For AlB3P2N2 (R3m), the mean nearest-neighbour distance should come to 1.7862 Å, within 0.0010 Å. Calculations with PBEsol in VASP 6.6.1 determine the pressure needed. Calculations are available only at the following settings: 0, 3, 6 and 9 GPa.

At 9 GPa, the result is 1.7700 Å.

The value so far is too low. Since pressure usually brings the atoms closer together, the next run moves to 3 GPa, which gives 1.7856 Å. With this value inside the tolerance, no further runs are needed.